This search goes through 10 crystals of two elements to find one with a density of 3.6 g/cm³, within 0.4 g/cm³. The density is calculated with MACE-MPA-0 in MACE, one candidate at a time. The following table shows the mean atomic mass of each candidate, known in advance.

| candidate | structure | mean atomic mass (u) |
|---|---|---|
| Hf2S | P6_3/mmc | 129.68 |
| Ge7C | Cm | 65.05 |
| Co6Ir | C2/m | 77.97 |
| CO2 | Cc | 14.67 |
| VAu | P4/nmm | 123.96 |
| TiBe12 | I4/mmm | 12.00 |
| Fe2As | P4/nmm | 62.20 |
| Cr2Te3 | R-3 | 97.36 |
| TiTa3 | R-3m | 147.68 |
| Nb2Ni | I4/mcm | 81.50 |

Since earlier results for crystals of two elements show that a higher mean atomic mass mostly comes with a higher density, the mean atomic mass gives us a hint about where to look.

To start, we calculate Nb2Ni and obtain 8.5 g/cm³. The value lies above the target. A crystal with a lower mean atomic mass is therefore next: CO2, whose mean atomic mass is 14.67 u. It gives 2.9 g/cm³. This is too low, so a crystal with a higher mean atomic mass is taken next: Fe2As, with 62.20 u. It gives 8.0 g/cm³. After three runs, it is time to take stock. The rule behind the search, together with the results we have, places the wanted mean atomic mass between 14.67 u and 62.20 u. No candidate that is still untried lies in that range. Of everything computed, CO2 came nearest, at 2.9 g/cm³.